Of 13 crystals that contain oxygen, one with a band gap of 6.2 eV, within 0.2 eV, is sought. Each candidate is calculated in turn with MS2 in GPAW. All structures were first relaxed with PBEsol. Candidates and their known mean atomic mass:

| candidate | mean atomic mass (u) |
|---|---|
| MgZn8CdO10 (P3m1) | 40.99 |
| Ta2NbSbO10 (Pm) | 52.61 |
| ScAlO3 (R3c) | 23.99 |
| ZnCdW2O8 (P2) | 56.12 |
| Sc2HfSiO7 (Cm) | 37.13 |
| SiO2 (Pna2_1) | 20.03 |
| TaAsO4 (Pc) | 53.31 |
| ScInSiSnO7 (P1) | 38.05 |
| WMoO6 (P4mm) | 46.97 |
| AlInO3 (R32) | 37.96 |
| Ga2PbO4 (Ama2) | 58.66 |
| HfMoO4 (Pc) | 56.41 |
| MgZnGe2O6 (R3) | 33.09 |

Earlier results for crystals that contain oxygen show that those with a higher mean atomic mass mostly have a smaller band gap. This guides the choice among the candidates.

Starting with MgZnGe2O6, the band gap comes out as 3.2 eV.

Since the last result is too low, the next candidate has a lower mean atomic mass: SiO2, at 20.03 u, giving 6.1 eV.

This meets the target of 6.2 eV, so the search ends with this crystal.